We look for a density of states near the Fermi level of 0.129 states/eV per atom, within 0.010 states/eV per atom, among 9 crystals of space group Imm2 that contain carbon. Each candidate is calculated in turn with LDA in GPAW. Structural relaxation was done first, with PBEsol, and the calculations here were run on the resulting structures.

Each candidate's mean atomic mass is known beforehand:

```
candidate	mean atomic mass (u)
SiGeC	37.6
HfTi2CN2	52.4
Ti2MoCN2	38.6
Si3GeC2	30.2
CrW2CN2	76.6
Ti2WCN2	53.3
Ti2NbCN2	38.1
Ti2VCN2	31.1
Nb2CrCN2	46.3
```

The choice is guided by a trend seen earlier for crystals of space group Imm2 that contain carbon. Those with a higher mean atomic mass mostly show a higher density of states near the Fermi level.

For Nb2CrCN2, the first candidate, the result is 0.470 states/eV per atom. The result is too high. We move to a crystal with a lower mean atomic mass, Si3GeC2 (30.2 u), which gives 0.133 states/eV per atom. Since this lies within the tolerance, the search ends with this crystal.